The aim is to find, among 9 crystals that contain bismuth, a crystal with a volume per atom of 25.24 Å³, allowing 0.40 Å³. Calculations with LDA in SIESTA 5.4.2 are done for one candidate after another.

For every candidate, the mean atomic mass is known in advance and is given in the following table.

```
candidate,mean atomic mass (u)
AgBiPI (R3m),118.68
TiBiO3 (R3m),60.97
TaBiTe4 (P2/m),150.05
NbBi2SbI2 (P-6m2),147.74
AgBiO2 (R-3m),87.21
Mg2Bi (P-6m2),85.86
BiSbSe3 (Immm),113.53
AgBiO2 (P2_1/m),87.21
In2BiSb (P4mm),140.09
```

Earlier results for crystals that contain bismuth show that those with a higher mean atomic mass mostly have a larger volume per atom. This trend guides the choice among the candidates.

Starting with AgBiO2 (P2_1/m), we obtain a volume per atom of 17.17 Å³. This is too low, so a crystal with a higher mean atomic mass is chosen next: AgBiPI, with a mean atomic mass of 118.68 u. It gives 25.29 Å³. Since this result falls within the tolerance, this is the crystal that was sought, found after two runs.